Sought here is the biaxial strain in its plane at which WTeSe (single layer) attains a band gap of 1.852 eV, within 0.020 eV, as calculated with GLLB-SC in GPAW. The crystal structures were relaxed with PBEsol before these calculations. At present, runs can be set up at 0, +0.75, +1.5 and +2.25 % only.

The search begins at 0 %, which gives 1.995 eV. Because the opening run already used the outermost setting and came out too high, the search could move in one direction only. The next run used +1.5 %, with the result 1.734 eV.

According to a straight line through the last two runs, about +0.82 % should meet the target. The run at +0.75 %, the closest setting, gives 1.858 eV. This lies within the tolerance, and the search ends here.